To identify a crystal with a density of 8.1 g/cm³ (tolerance 0.2 g/cm³) among 10 crystals that contain lithium, PET-MAD-S 1.6 calculations were run in UPET for one candidate at a time.

For all candidates, the mean atomic mass had been determined previously. The values are listed below.

| candidate | structure | mean atomic mass (u) |
|---|---|---|
| LiSiGe | R3m | 35.9 |
| LiWO3 | cubic perovskite | 47.8 |
| LiZnPd2 | Heusler | 71.3 |
| Li2AuCl3 | P-3m1 | 52.9 |
| LiTaAlP3 | Ama2 | 51.3 |
| LiAlAg2 | Heusler | 62.4 |
| Li4Cu3Au3Ge2 | Cm | 79.5 |
| Li2AuBi | F-43m | 105.0 |
| LiCd | Fd-3m | 59.7 |
| LiGa3 | Cu3Au type | 54.0 |

The choice was guided by earlier results for crystals that contain lithium, in which a higher mean atomic mass mostly went with a higher density. For LiSiGe, the first crystal calculated, the result was 3.1 g/cm³. Since the value fell short of the target, the next candidate had a higher mean atomic mass. This was Li4Cu3Au3Ge2 (79.5 u), which gave 8.2 g/cm³. This matched the target of 8.1 g/cm³ within the tolerance, so this crystal was the one being looked for.